# Finding the pressure that gives NaLi2Sb (Heusler) the wanted maximum zone-centre phonon frequency without LO shift

For NaLi2Sb (Heusler), which pressure gives a maximum zone-centre phonon frequency without LO shift of 330.2 cm⁻¹ within 4.0 cm⁻¹? Calculations with PBEsol in GPAW answer this. We can run at 0, 2.5, 5 and 7.5 GPa and at no other setting.

At 0 GPa, the first calculation gives 302.2 cm⁻¹.

Too low on the first run, which used an end setting. The remaining settings all lie on one side. Next: 2.5 GPa. Result: 329.5 cm⁻¹.

The target was 330.2 cm⁻¹. This result is within the tolerance, so the search stops.